**Finding a crystal with a target mean nearest-neighbour distance among crystals that contain silicon**

Using VASP 6.6.1 at the r2SCAN level, I search 10 crystals that contain silicon for a mean nearest-neighbour distance of 2.2154 Å, with a tolerance of 0.0300 Å, calculating one candidate at a time. The mean atomic mass is already known for every candidate and is listed below.

```
candidate,structure,mean atomic mass (u)
Cs2SiCl3F3,Fmm2,50.8
SiGe4,C2/m,63.7
Cu4SiGeS6,P1,45.6
Si2GePbO8,C2,38.7
SnSiO4,Fmmm,35.1
Si4CN3,Cmmm,20.8
Zr4SiN3,P2/m,54.4
Pt4SiPb3,Pm,178.8
Ru4Si3C,R3,62.6
SiSn,wurtzite,73.4
```

I guide the selection by a trend seen in earlier results for crystals that contain silicon: a higher mean atomic mass mostly comes with a larger mean nearest-neighbour distance.

SnSiO4 is calculated first and gives 1.7071 Å. The result falls short of the target. I therefore choose SiSn, whose mean atomic mass is higher at 73.4 u, and obtain 2.6002 Å. The last two results, joined by a straight line, place the target at a mean atomic mass of roughly 56.9 u. I take Zr4SiN3, whose mean atomic mass of 54.4 u is closest, and obtain 2.3031 Å. Following a straight line through the last two results, the target should lie near a mean atomic mass of 48.8 u. The closest remaining candidate, Cs2SiCl3F3 at 50.8 u, gives 2.2654 Å. Too high. A crystal with a lower mean atomic mass comes next, namely Cu4SiGeS6 at 45.6 u, which gives 2.2002 Å. This crystal matches the target of 2.2154 Å within the tolerance, so it is the one I was looking for. The search took five runs.